To find the biaxial strain in the (0001) plane at which Sc3Al2N5 (R-3m) has a volume per atom of 10.07 Å³ (within 0.04 Å³), calculations were run with PET-OMat-S using UPET 0.3.1. Calculations exist at -4.5, -3, -1.5 and 0 %. Settings in between were not run.

The search starts at -3 %, where the result is 9.80 Å³.
We know that stretching a crystal usually gives it more volume. With the value so far too low, the next run is placed at -1.5 %. It gives 10.05 Å³.
The result is within the tolerance, so the search stops here.